At which share of Te replaced by S does the static permittivity of ZnTe (zinc blende) come to 10.53, to within 0.10? We answer this question with r2SCAN calculations in the unnamed plane-wave code. The admissible settings for a run are 0, 50, 75 and 100 %. No other values can be treated.

The first run, at 75 %, gives 9.40. This is too low. With a single run the direction is not yet known, so a second run is made at 100 %. It gives 8.53. A linear estimate from the last two results places the target near 43 %. We therefore run at 50 %, the nearest setting available, and obtain 10.03. The last step went in the right direction but not far enough, so we go further, to 0 %. This gives 10.51. The result therefore meets the target within the tolerance. In total, four runs were needed.